Finding the biaxial strain in the (0001) plane that gives AlGaAsN (P3m1) its wanted volume per atom

For AlGaAsN (P3m1), we search for the biaxial strain in the (0001) plane that brings the volume per atom to 16.95 Å³, within 0.03 Å³. Each run uses SevenNet-0 in SevenNet. Only the settings -1, 0, +1 and +2 % are available for a run, and the search stays within them.

Starting at 0 %, we find 17.17 Å³. At this point the value is too high. The next run uses −1 %, because stretching a crystal usually gives it more volume, and it gives 16.96 Å³. The search ends here, since the result matches 16.95 Å³ within the tolerance.